**Tuning the pressure of Mo (diamond) by volume per atom**

The task is to locate the volume per atom at which Mo (diamond) reaches a pressure of 5 GPa, with a tolerance of 1 GPa. Calculations were done with BLYP in VASP. Runs are available only at 21.349, 23.29, 24.261, 26.201 and 27.172 Å³.

Run 1 was made at 26.201 Å³ and gave -6 GPa. So far the value is too low, and a smaller volume means a higher pressure. On that basis 23.29 Å³ is next. Outcome: 5 GPa. The result meets the target (5 GPa) within tolerance. Search complete.